**How the strain along [001] under uniaxial stress is chosen to give ZrHfO4 (Pmmn) a wanted density**

At which strain along [001] under uniaxial stress does the density of ZrHfO4 (Pmmn) come to 8.00 g/cm³, within 0.01 g/cm³? This is found out here by a series of calculations with PET-OMat-S, carried out in UPET. It should be kept in mind that runs are possible at -0.8, 0, +0.8 and +1.6 % and at no other settings.

The search is started at +0.8 %, where 8.05 g/cm³ is obtained. A value that is too high has been obtained. As stretching a crystal usually lowers its density, the next run is made at +1.6 %. This run yields 8.00 g/cm³. The target is therefore met within the tolerance, and the search ends here after two runs.